# Net spin moment per atom across crystals that contain cobalt: looking for a match

I want to find which of 12 crystals that contain cobalt has a net spin moment per atom of 1.58 μB, within 0.05 μB. I calculate the net spin moment per atom for one candidate at a time with RPBE in VASP. I used structures relaxed beforehand with PBEsol. The density of states near the Fermi level for every candidate is known from previous runs. Here they are:

```
candidate	structure	DOS within 0.2 eV of the Fermi level (states/eV per atom)
FeCo6Pt	P4/mmm	1.125
FeCo2Ni2	C2/m	1.030
HfCoNiSi2	I-4m2	0.580
CoNiPd2	Pmm2	1.042
CoCu3	P4/mmm	0.709
CoRu	R-3m	1.306
FeCo2NiB2	Cm	1.028
CoCu2	I4/mmm	0.780
LuCoRh	Imma	1.085
ZnCo3NiCu3	P-6m2	0.800
Ti4FeCoIr2	R-3m	0.616
Co2Cu2Ag	C2/m	0.941
```

I go by a trend among crystals that contain cobalt: a higher density of states near the Fermi level usually comes with a larger net spin moment per atom.

Candidate 1 is CoCu2. Result: 0.52 μB.

Too low. I moved to FeCo6Pt, whose density of states near the Fermi level is higher (1.125 states/eV per atom), and got 1.61 μB.

FeCo6Pt comes out at 1.61 μB, which meets the target of 1.58 μB.